## Searching among crystals of two elements for a chosen Debye temperature

Our question is which of 9 crystals of two elements has a Debye temperature of 236.65 K, allowing a tolerance of 7.00 K. We calculate the Debye temperature with vdW-DF-cx in SIESTA 5.4.2, one candidate after another. The following table lists the candidates together with their mean atomic mass, which is already known.

| candidate | mean atomic mass (u) |
|---|---|
| ZnO (P4_2/mnm) | 41 |
| Mg2Pb (antifluorite) | 85 |
| ScAl3 (Cu3Au type) | 31 |
| MgSe (zinc blende) | 52 |
| YIn3 (Cu3Au type) | 108 |
| ScGa3 (Cu3Au type) | 64 |
| ZnO (wurtzite) | 41 |
| ZnO (zinc blende) | 41 |
| ScIn3 (Cu3Au type) | 97 |

A helpful pattern comes from earlier results for crystals of two elements: when the mean atomic mass is higher, the Debye temperature is mostly lower. We use this to decide where to look.

To get started, we calculate ScAl3 and obtain 614.60 K. The result is too high. Following our rule, we turn to YIn3, which has a higher mean atomic mass of 108 u, and obtain 232.21 K. So this is the crystal we were looking for, with a result close enough to 236.65 K. The search took two runs.